We looked for a crystal with a formation energy of −2.57 eV/atom, give or take 0.09 eV/atom, among 8 crystals that contain lanthanum. Candidates were calculated one by one with PBEsol in GPAW 26.7.0.

The table below gives the known mean atomic mass of each candidate.

```
candidate          structure  mean atomic mass (u)
RbLaSi4                 Pmmm                    56
La2Al2GaAs              Imm2                    79
LaScO3      cubic perovskite                    46
KLaIrO4                 I4mm                    62
La2CdSiO6             P4/mmm                    51
CsLaS2                  R-3m                    84
LaMnAl2               P4/mmm                    62
LaAl2BiO6              P-3m1                    50
```

The choice is guided by earlier results for crystals that contain lanthanum, where the formation energy is mostly higher when the mean atomic mass is higher. Starting with La2CdSiO6, we get −2.47 eV/atom. That is too high, so next comes a crystal with a lower mean atomic mass: LaAl2BiO6, at 50 u. It gives −2.52 eV/atom. That fits, so the search stops with this crystal.